### Finding the number of layers that gives TiTe2 (CdI2 type) a chosen mean nearest-neighbour distance

For TiTe2 (CdI2 type) we are looking for the number of layers that gives a mean nearest-neighbour distance of 2.7497 Å, with a tolerance of 0.0004 Å. The calculations use PBE+D3(BJ) in the unnamed plane-wave code. The list of possible settings is short: 1, 2, 3 and 5 layers. Nothing outside that list can be run.

At 1 layer, our first calculation comes out at 2.7598 Å. Since the first run sat at one end of the range and its value was already too high, there is only one direction left to go. So we move to 3 layers, which gives 2.7507 Å.

That step went the right way but not far enough, so we go on to 5 layers. It gives 2.7497 Å. That is within the tolerance, and the search stops after three runs.